# ZrHfSiGeO8 (I-4): setting the strain normal to the plane by way of the biaxial strain in the (001) plane

Using PBE in the unnamed code, we look for the biaxial strain in the (001) plane that brings the strain normal to the plane of ZrHfSiGeO8 (I-4) to -1.4 %, within 0.1 %. What we have to work with is a fixed set of settings, namely -1.6, -0.8, +0.8 and +1.6 %.

The first run is at +0.8 %, and it comes out at -0.7 %.
What we have so far is too high. Physics helps here: a crystal that is stretched in a plane usually gets thinner across it. Following that, the next setting is +1.6 %, and it gives -1.4 %.
That is within the tolerance of the target, so the search stops here.